## Screening of sulfur vacancies in crystals that contain sulfur by defect formation energy

Calculations with PET-OMat-S+D3(BJ) in UPET were made, one candidate at a time, to find which of 11 sulfur vacancies in crystals that contain sulfur had a defect formation energy of 2.938 eV within 0.090 eV.

The candidates, with their maximum shift of a host atom from earlier calculations, were as follows.

\begin{tabular}{lrrr}
\hline
candidate & crystal structure & defect & max. shift of a host atom (Å) \\
\hline
GaIn3Se3S & P3m1 & S vacancy, cell of 31 atoms & 0.820 \\
Bi2Sb2Te3S3 & R3m & S vacancy (site 1 of 3), cell of 29 atoms & 0.145 \\
ZrSn4S10 & P-3m1 & S vacancy (site 3 of 5), cell of 44 atoms & 0.674 \\
ZrHf3SeS7 & Cm & S vacancy (site 7 of 7), cell of 23 atoms & 0.077 \\
WMoSeS3 & P3m1 & S vacancy (site 6 of 6), cell of 35 atoms & 0.050 \\
Zr2HfSe3S3 & P3m1 & S vacancy (site 1 of 3), cell of 35 atoms & 0.064 \\
ZrS2 & CdI2 type & S vacancy, −4.5\% biaxial strain in the (0001) plane, cell of 26 atoms & 0.232 \\
Hf3TiS8 & P2/m & S vacancy (site 2 of 3), cell of 23 atoms & 0.375 \\
GaTlSeS & P3m1 & S vacancy (next to 3 Tl), cell of 31 atoms & 1.034 \\
WSeS & R3m & S vacancy, cell of 35 atoms & 0.079 \\
Hf2Sn2SeS7 & Cm & S vacancy (site 3 of 5), cell of 23 atoms & 0.469 \\
\hline
\end{tabular}

The candidates were ordered using earlier results for sulfur vacancies in crystals that contain sulfur: in those, a larger maximum shift of a host atom mostly meant a lower defect formation energy.

The S vacancy in Hf2Sn2SeS7 came first and gave a defect formation energy of 2.330 eV. Being too low, the result pointed to a smaller maximum shift of a host atom. The S vacancy in ZrS2 (0.232 Å) was calculated next and gave 2.921 eV. That result was within the tolerance, and the search among the crystals ended with this one.